# Finding the pressure that gives Zr3MoN4 (Cmmm) a wanted lattice parameter b

We want the lattice parameter b of Zr3MoN4 (Cmmm) to come to 8.9950 Å, within 0.0060 Å, by changing the pressure. Calculations with r2SCAN in the unnamed code show when it does. Keep in mind that runs can be done at 0, 3, 6 and 12 GPa and nowhere in between.

The first run, at 6 GPa, gives 8.9841 Å.

The current value is too low. Since pressure usually shortens the lattice parameters, we choose 3 GPa, and the result is 9.0148 Å. The target of 8.9950 Å lies between the results for 3 GPa and 6 GPa, yet both miss the tolerance. We therefore report 6 GPa, the closer one, with 8.9841 Å. Drawing a line between the two results, we would reach the target near 4.9 GPa.